### Screening films that contain gallium for a target band gap

Using PBE in VASP, we calculate the band gap of 10 films that contain gallium one by one until we find a band gap of 0.68 eV within 0.07 eV. Previous calculations have already given the mean nearest-neighbour distance of all candidates, summarised below.

\begin{tabular}{lrrr}
\hline
candidate & crystal structure & film & mean nearest-neighbour distance (Å) \\
\hline
Al2Ga2PN3(110) & Fmm2 & 7.2 Å & 1.921 \\
Ga2InSb2As(11-20) & P3m1 & 8.8 Å & 2.615 \\
Ga2O3(100) & C2/m & 6.1 Å & 1.888 \\
Ga4As3P(11-20) & R3m & 10.1 Å & 2.431 \\
AlGaBiAs(11-20) & R3m & 6.5 Å & 2.560 \\
AlGa3As2P2(010) & Cm & 4.0 Å & 2.347 \\
Al3Ga2InSb6(10-10) & P31m & 20.0 Å & 2.695 \\
LaGa2(10-11) & P6/mmm & 5.7 Å & 2.793 \\
Al2GaIn2Sb5(11-20) & R3m & 6.8 Å & 2.741 \\
GaIn2Sb3(100) & I-4m2 & 6.9 Å & 2.790 \\
\hline
\end{tabular}

Previous results for films that contain gallium indicate that the band gap is mostly smaller when the mean nearest-neighbour distance is larger. That helps us choose among the candidates. We start with GaIn2Sb3(100) and obtain 0.21 eV. As the value falls short of the target, the next candidate is chosen with a smaller mean nearest-neighbour distance. This is Ga2InSb2As(11-20) (2.615 Å), which yields 0.74 eV. So this is the crystal we were looking for.